Calculations with PBEsol, run in GPAW, are used to find the biaxial strain in the (0001) plane that gives Ge7C (P3m1) a density of 5.23 g/cm³ within 0.01 g/cm³. Runs can be carried out at the following settings only: -1.6, -0.8, 0, +0.8 and +1.6 %.

The first run, at 0 %, gives 5.37 g/cm³.

It is known that stretching a crystal usually lowers its density. With the current value too high, this points to +0.8 % as the next setting, which gives 5.30 g/cm³.

A linear estimate through the two latest runs gives about +1.60 %. The run at the nearest setting, +1.6 %, yields 5.23 g/cm³.

This value meets the tolerance, and no further runs are needed.